Screening crystals that contain molybdenum for a given transverse speed of sound

This section looks for a transverse speed of sound of 2.3 km/s, within 0.1 km/s, among 11 crystals that contain molybdenum. We compute the transverse speed of sound of each candidate separately, with MACE-MPA-0 in MACE.

The mean atomic mass of each candidate is already known. The table lists it.

```
candidate   structure  mean atomic mass (u)
WMoC           Pna2_1                    97
NbPt4MoSi6         Pm                    95
TiNbMoSi6          P2                    45
NbWMo2         P4/mmm                   117
HfTiMoN3           Pm                    61
FeMoB           P-62m                    54
TiCo6Mo         P-6m2                    62
VMoGe3As           Cm                    73
Ta2MoN3           P-6                    83
TiNbMo2N4        P3m1                    49
AlFeMo           I4mm                    60
```

Earlier results for crystals that contain molybdenum show that those with a higher mean atomic mass mostly have a lower transverse speed of sound. This guides the choice of candidate. The search begins with TiCo6Mo, which gives a transverse speed of sound of 3.2 km/s. The value exceeds the target. A higher mean atomic mass is called for. Ta2MoN3 has 83 u and gives 2.3 km/s. This meets the target of 2.3 km/s, so the search ends here.